## NbAu2 (P6/mmm): the pressure required for a given lattice parameter c

What pressure brings the lattice parameter c of NbAu2 (P6/mmm) to 2.748 Å, within 0.003 Å? This was settled by calculations with LAK, using VASP. Only 0, 4, 8 and 12 GPa are available as settings for these runs.

First, a run at 4 GPa was made, giving 2.769 Å. Because the result so far was too high and pressure usually shortens the lattice parameters, 12 GPa was chosen next. It gave 2.733 Å. The last two runs, joined by a straight line, reach the target at about 8.7 GPa. The run at 8 GPa, the nearest available setting, gave 2.750 Å. This lies within the tolerance, and the search was stopped after three runs.